Which of 13 films that contain arsenic reaches a minimum direct gap of 1.89 eV, to within 0.06 eV? Candidates are calculated in turn with r2SCAN+D3(BJ)-ATM in the unnamed plane-wave code.

For each candidate, the mean nearest-neighbour distance is known from earlier calculations and appears in the following table.

```
candidate	crystal structure	film	mean nearest-neighbour distance (Å)
CdGeAs2(110)	I-42d	4.2 Å	2.4106
AlGa3As2P2(010)	Cm	7.9 Å	2.3545
BaCd2As2(10-11)	P-3m1	13.9 Å	2.7988
Ga2SbAs(11-20)	P3m1	6.3 Å	2.4816
Al3InBAs5(11-20)	R3m	3.9 Å	2.2924
In4AsP3(11-20)	P3m1	4.2 Å	2.4995
AlGa2As3(100)	Imm2	10.0 Å	2.4298
In2AgAsSe2(100)	I-4m2	4.3 Å	2.5449
Ga2BSbAs2(11-20)	P3m1	9.7 Å	2.2680
AlGaIn4As6(010)	Cm	18.9 Å	2.5137
Sr2ZnAsP(110)	Cmc2_1	12.2 Å	2.6255
Al6As5P(10-10)	P31m	12.1 Å	2.4005
La5As4P(010)	Immm	6.1 Å	2.9590
```

The choice is guided by earlier results for films that contain arsenic: in these, a larger mean nearest-neighbour distance mostly comes with a smaller minimum direct gap. AlGa2As3(100) comes first and gives 1.60 eV. The next candidate, Al3InBAs5(11-20), has a smaller mean nearest-neighbour distance of 2.2924 Å, chosen because the last result was too low. Its result is 1.93 eV. This crystal is the one sought, which ends the search after two runs.